A step-by-step search among films that contain silver for a target minimum direct gap

Our task is to find a crystal. It should have a minimum direct gap of 1.00 eV, within 0.06 eV. The candidates are 10 films that contain silver, and we calculate them one by one with HSE06 in the unnamed code. We already know the mean nearest-neighbour distance for every candidate from earlier calculations. Here they are.

| candidate | crystal structure | film | mean nearest-neighbour distance (Å) |
|---|---|---|---|
| Ag2GeTeS2(100) | Imm2 | 8.3 Å | 2.35 |
| Ag3PSe4(100) | Pmn2_1 | 15.7 Å | 2.37 |
| InAg2BS4(100) | I-4 | 8.3 Å | 2.12 |
| Ag3AsS4(100) | Pmn2_1 | 7.7 Å | 2.29 |
| ZnGaAgSe3(010) | Cm | 4.0 Å | 2.39 |
| Ag2SiSe3(010) | Cmc2_1 | 10.8 Å | 2.36 |
| AgSbS(100) | Pnma | 6.2 Å | 2.43 |
| Ag2SO3(001) | P2_1/c | 14.1 Å | 1.77 |
| Mg2AlAgS4(100) | I-42m | 11.3 Å | 2.30 |
| MgAg2GeTe4(100) | I-42m | 9.5 Å | 2.63 |

Earlier work on films that contain silver gives us a hint. If the mean nearest-neighbour distance is larger, the minimum direct gap is mostly smaller. We follow this hint when choosing.

The first candidate is Ag2SiSe3(010). Its minimum direct gap comes out as 2.22 eV. This result is too high. So we pick a crystal with a larger mean nearest-neighbour distance. We choose MgAg2GeTe4(100), whose mean nearest-neighbour distance is 2.63 Å. It gives 0.96 eV. That is a match. The crystal meets the target of 1.00 eV, and the search ends after two runs.